Screening films with (010) faces that contain germanium by work function

We search among 13 films with (010) faces that contain germanium for one with a work function of 4.675 eV within 0.050 eV, computing one candidate at a time with PBE in Quantum ESPRESSO.

We take the mean nearest-neighbour distance of each candidate from earlier calculations and collect it in the table below.

| candidate | crystal structure | film | mean nearest-neighbour distance (Å) |
|---|---|---|---|
| SrZrAl2Ge2(010) | Imm2 | 4.2 Å | 2.6701 |
| Pd2Pt4Ge3(010) | Amm2 | 17.3 Å | 2.5144 |
| Ti2SiGe(010) | C2/m | 5.5 Å | 2.6395 |
| MoSiGe(010) | P2_1/m | 6.8 Å | 2.5132 |
| TiTaSiGe(010) | Cm | 7.1 Å | 2.5166 |
| WMoSi2Ge2(010) | Cmmm | 8.1 Å | 2.5597 |
| WSiGe(010) | Cmcm | 12.1 Å | 2.6061 |
| Ni2SiGe(010) | Pmn2_1 | 5.3 Å | 2.3524 |
| PdPtGe2(010) | Pmn2_1 | 11.6 Å | 2.5189 |
| Si2GeC5(010) | Cm | 7.5 Å | 1.6816 |
| TaW2Si2Ge(010) | – | 8 Å, Ta at the surface | 2.6718 |
| Pd2SiGe(010) | Pmn2_1 | 11.6 Å | 2.4874 |
| PtIrGe2(010) | Pmc2_1 | 18.8 Å | 2.4722 |

Among films with (010) faces that contain germanium, a larger mean nearest-neighbour distance has mostly gone together with a smaller work function in earlier results, and the search makes use of this.

1. For MoSiGe(010), the first candidate, we obtain a work function of 4.558 eV.
2. Since the result is too low, we go to a smaller mean nearest-neighbour distance: PtIrGe2(010), at 2.4722 Å, gives 4.772 eV.
3. Since the result is too high, we go to a larger mean nearest-neighbour distance: Pd2SiGe(010), at 2.4874 Å, gives 4.639 eV.

That is within the tolerance, so the search has found its crystal.